## Tuning the in-plane stress of H4C9N2O (C2/m) by biaxial strain in the (010) plane

For H4C9N2O (C2/m), we look for the biaxial strain in the (010) plane that brings the in-plane stress to −0.86 GPa, allowing a tolerance of 0.08 GPa. Each run is a calculation with HSE06+D3 in VASP. It is worth stating the constraint explicitly: the only settings available for runs are -2, -1, +1 and +2 %.

At +1 %, the starting point, the result is 0.36 GPa. The value so far is too high. Since more stretching needs more tensile stress, the next setting should lie on the side this indicates, and so we take −1 %, which gives −0.41 GPa. The straight line through the two most recent results crosses the target close to −2.2 %. So we run at −2 %, the nearest setting, and get −0.90 GPa. That lies within the tolerance of the target, so the search ends here.